Calculations with r2SCAN (unnamed code) were run on one candidate after the other to find which of 8 crystals of space group Fm-3m has a band gap of 3.17 eV, with a tolerance of 0.20 eV.

Each candidate's shortest interatomic distance has been obtained in earlier calculations. The values are summarised in the following table.

| candidate | shortest distance (Å) |
|---|---|
| CoSi2 | 2.301 |
| Cs2AgBiF6 | 2.257 |
| Ca2Si | 3.100 |
| Ba2CaTeO6 | 1.930 |
| K2NaYF6 | 2.150 |
| WSe2 | 2.712 |
| Rb2InAgF6 | 2.073 |
| NiSi2 | 2.333 |

In earlier results for crystals of space group Fm-3m, a larger shortest interatomic distance usually came with a smaller band gap. Candidates were selected with this in mind.

To begin, K2NaYF6 is taken, giving a band gap of 7.34 eV. As the value is above the target, WSe2 is chosen next for its larger shortest interatomic distance of 2.712 Å, and it gives 0.00 eV. A linear estimate from the last two results places the target near a shortest interatomic distance of 2.469 Å, so NiSi2, at 2.333 Å the closest among those left, is calculated next. It yields 0.00 eV. Since the value is below the target, the next choice is Cs2AgBiF6, whose shortest interatomic distance is smaller at 2.257 Å. The result is 3.19 eV. The search thus ends with this crystal, which meets the target within the tolerance.